## Locating the strain along [010] under uniaxial stress that yields a desired transverse strain for CrMoB8 (C2/m)

For CrMoB8 (C2/m), we vary the strain along [010] under uniaxial stress until the transverse strain matches 0.136 % to within 0.020 %, calculated with PET-OMat-S in UPET. Only the settings -1.6, -0.8, +0.8 and +1.6 % are admissible for the calculations.

At +0.8 %, the initial calculation yields -0.110 %. The value obtained so far is too low. It is known that a crystal that is stretched in one direction usually shrinks across it, so the search moves to -0.8 % and obtains 0.123 %. The search is complete after two runs, since this value matches the target within the tolerance.